The 16 crystals of space group I-4 considered here are calculated one at a time with r2SCAN in GPAW 26.7.0, until one gives a band gap of 2.64 eV within 0.10 eV. Values of the formation energy from earlier calculations are given for each candidate in the table below.

```
candidate   formation energy (eV/atom)
Li2HgI4                        -1.0970
Si9Ge                           0.0041
AlTlCdTe4                      -0.4325
NaInW2O8                       -2.2092
AlGaCdTe4                      -0.5312
ZnGa2Te4                       -0.4805
AlInCdTe4                      -0.5502
Zn2GeSnP4                      -0.2855
Ga4SiGeSe2                     -0.3302
LaScNb2O8                      -3.3552
InTlCu2Se4                     -0.4360
Ga4InSb5                       -0.2434
Si9Sn                           0.0427
ZnCdGe2P4                      -0.2229
CdCu2GeTe4                     -0.2252
CdHg4Te4Se                     -0.3006
```

The choice is guided by earlier results for crystals of space group I-4, in which a higher formation energy is mostly accompanied by a smaller band gap.

The first calculation, for CdHg4Te4Se, yields 0.00 eV.

With the result below the target, NaInW2O8 follows, having a formation energy of -2.2092 eV/atom, which is lower. Its result is 2.65 eV.

As the value meets the target of 2.64 eV within the tolerance, the search ends with this crystal.